Selecting from crystals that contain magnesium a crystal with a chosen transverse speed of sound

The task is to find which of 13 crystals that contain magnesium has a transverse speed of sound of 1.65 km/s, within 0.08 km/s. The transverse speed of sound is calculated with PET-OMat-S in UPET 0.3.1, one candidate at a time. The table below lists the mean nearest-neighbour distance of each candidate, as known from earlier calculations.

```
candidate            mean nearest-neighbour distance (Å)
Mg3Be2CdTe6 (Cm)                                  2.6124
Mg3Si2Ge2SnN8 (P1)                                1.8808
Mg5HgTe5S (Cm)                                    2.7127
Mg8Te3Se4S (P3m1)                                 2.6212
Mg6TeSe4S (P3m1)                                  2.5829
MgSnTeSe (R3m)                                    2.9231
Mg6AgSb (Amm2)                                    2.9555
Y2MgNiAg (Cmmm)                                   2.8149
Mg2SnO4 (Pbam)                                    2.0556
BaCaMg4Bi4 (P2/m)                                 3.0549
MgCdSeS (Cm)                                      2.5286
MgAg2 (cubic Laves)                               2.9216
Mg2Si2As3P (C2)                                   2.3871
```

For crystals that contain magnesium, previous results indicate that the mean nearest-neighbour distance and the transverse speed of sound tend to move in opposite directions, those with a larger mean nearest-neighbour distance mostly having a lower transverse speed of sound. We use this to pick candidates.

We begin with Mg3Si2Ge2SnN8 and obtain 4.26 km/s. Since the value is too high, the next candidate is Mg6AgSb, with a larger mean nearest-neighbour distance of 2.9555 Å. Its result is 1.70 km/s. This crystal is therefore the one we were looking for.